# Searching crystals of three elements for a given cohesive energy

The workflow calculates the cohesive energy of 13 crystals of three elements, one at a time. It stops when a result lies within 0.08 eV/atom of 3.60 eV/atom. The calculations use RPA@HF in VASP. The structures used here come from a prior relaxation with r2SCAN. The mean atomic mass of every candidate is already known and is listed below.

```
candidate	structure	mean atomic mass (u)
AlAgO2	P3m1	41.71
CuPN2	I-42d	30.63
MgBeC4	Cmmm	13.56
In2TeS4	I4/m	69.35
Al3InP4	Amm2	39.96
HgZnTe2	P-4m2	130.29
AlSbO3	R3m	39.35
Be4Se3O	P-43m	36.12
AlAgSe2	P-4m2	73.20
SrPbO2	P4/mmm	81.70
AlAgS2	P3m1	49.74
AlAgSe2	P3m1	73.20
SrMg2O3	Immm	30.70
```

Among crystals of three elements, a higher mean atomic mass mostly goes with a lower cohesive energy. The search uses this to choose the next candidate.

Candidate one is AlAgSe2 (P3m1). It yields 3.22 eV/atom.

Since the value is too low, the next crystal needs a lower mean atomic mass. In2TeS4 has a mean atomic mass of 69.35 u. Its calculated value is 2.84 eV/atom.

The rule of thumb fails for In2TeS4, whose result moved away from the target. This shows that the mean atomic mass does not explain everything. The search proceeds. Since the value is too low, the next crystal needs a lower mean atomic mass. AlAgO2 has a mean atomic mass of 41.71 u. Its calculated value is 4.68 eV/atom.

From the two latest results, a linear estimate puts the target at a mean atomic mass of 57.93 u. The next candidate is AlAgS2, whose mean atomic mass is 49.74 u. The calculation gives 3.62 eV/atom.

Its result matches the target of 3.60 eV/atom within the tolerance. This crystal is the one sought.